The formation energy of SrIn2S4 (Cccm) as a function of share of In replaced by Al

Using PBE in Quantum ESPRESSO, we search for the share of In replaced by Al that gives SrIn2S4 (Cccm) a formation energy of -1.2433 eV/atom, within a tolerance of 0.0200 eV/atom. Calculations can be done at 0, 25, 50, 75 and 100 % and at no other settings.

The first run, at 75 %, gives -1.3615 eV/atom. That is too low, and one run cannot tell us which way to go, so we try 50 % next. It gives -1.2567 eV/atom. That is within the tolerance, so the search ends here after two runs.